**Target volume per atom of KAlTeS (Pmm2): search over pressure**

The volume per atom of KAlTeS (Pmm2) is to reach 31.6 Å³, within 0.2 Å³, by choice of the pressure. Runs use PBE+D4 in CP2K. No settings other than 0, 1.5, 3 and 4.5 GPa are available for runs.

First run at 4.5 GPa: 28.3 Å³. So far the result is too low, and because pressure lowers the volume per atom, the search moves to 3 GPa: 29.3 Å³.

A linear estimate through the last two results gives about -0.5 GPa. Nearest available is 0 GPa: 31.7 Å³. This meets the target within the tolerance. The search ends after three runs.